Which of 11 crystals that contain arsenic has a bulk modulus of 31.73 GPa, within 4.00 GPa? To answer this, PET-OMAD-S calculations in UPET were run for one candidate at a time. For reference, the candidates' volumes per atom from earlier calculations were as follows.

| candidate | structure | volume per atom (Å³) |
|---|---|---|
| Cd2Sn2AsP3 | Pc | 25.813 |
| InB7As3P5 | Cm | 13.749 |
| BaLiAs | P6_3/mmc | 26.464 |
| MoAsP | Cmc2_1 | 15.458 |
| MgGeSbAs | I2_12_12_1 | 27.676 |
| AlIn5Sb4As2 | Cm | 31.345 |
| Al4SbAs2P | R3m | 23.647 |
| NaSrAs | half-Heusler | 30.422 |
| Al3Ga2BAs6 | P3m1 | 21.304 |
| ScGaAsP | R3m | 24.096 |
| Ga4InSb2As3 | Cm | 25.982 |

The choice of candidates followed a trend seen in earlier results for crystals that contain arsenic: where the volume per atom was larger, the bulk modulus was mostly lower.

The search began with Cd2Sn2AsP3, which gave 58.84 GPa. Too high. A larger volume per atom was sought, and NaSrAs, at 30.422 Å³, gave 29.76 GPa. It matched 31.73 GPa within the tolerance, which identified it as the crystal looked for. The search took two runs.